### Reaching a target mean nearest-neighbour distance for Si5Ge4C (Imm2) by adjusting the biaxial strain in the (001) plane

In this example we search for a value of the biaxial strain in the (001) plane. At that value, the mean nearest-neighbour distance of Si5Ge4C (Imm2) should be 2.211 Å, give or take 0.001 Å. We use PBEsol in the unnamed code for every run. Only the following settings can be chosen for a run: 0, +0.5, +1 and +1.5 %.

We begin at 0 %. The first run gives 2.201 Å. The current value is too low. Here the physics helps, since stretching a crystal usually moves its atoms apart. The next setting is therefore +0.5 %. It gives 2.205 Å. We are getting closer. To reach the target, we go further, to +1 %. This yields 2.208 Å. A straight line through the two latest points crosses the target at roughly +1.50 %. So we go to +1.5 %, the nearest setting. This gives 2.211 Å. This value lies within the tolerance. The search ends after four runs.

The table below lists every run described above, in the order in which it was made.

| strain (%) | mean nearest-neighbour distance (Å) |
|---|---|
| 0 | 2.201 |
| 0.5 | 2.205 |
| 1 | 2.208 |
| 1.5 | 2.211 |